Using UPET with PET-MAD-S 1.6, we search for the strain along [001] under uniaxial stress at which Ti3TaSi4 (Pmmm) has a mean nearest-neighbour distance of 2.555 Å, to within 0.002 Å. Runs can be done at -3, -2, -1 and 0 %, but not at any setting in between or beyond.

The first run, at 0 %, gives 2.587 Å. The current result is too high. Given that stretching a crystal usually moves its atoms apart, the setting -2 % is the sensible next step, and it yields 2.566 Å. A straight line through the last two runs reaches the target at about -3.0 %. The nearest available setting is -3 %, which gives 2.556 Å. That falls close enough to 2.555 Å, and the search is done.